On the strain along [1-100] under uniaxial stress required for a chosen transverse strain in TaWMo2C4 (P-6m2)

We determine the strain along [1-100] under uniaxial stress at which the transverse strain of TaWMo2C4 (P-6m2) reaches 0.56 % to within 0.10 %, using PBEsol calculations in GPAW. No settings other than -3, -1.5, +1.5 and +3 % were included in the calculations.

At +3 %, the first run returns −1.26 %. The present value is too low. Because a crystal that is stretched in one direction usually shrinks across it, the appropriate next setting is +1.5 %, and this yields −0.64 %.

A straight line through the last two runs reaches the target at approximately −1.4 %. The nearest available setting, −1.5 %, gives 0.62 %. The target is reproduced within the tolerance, and the search terminates at this point.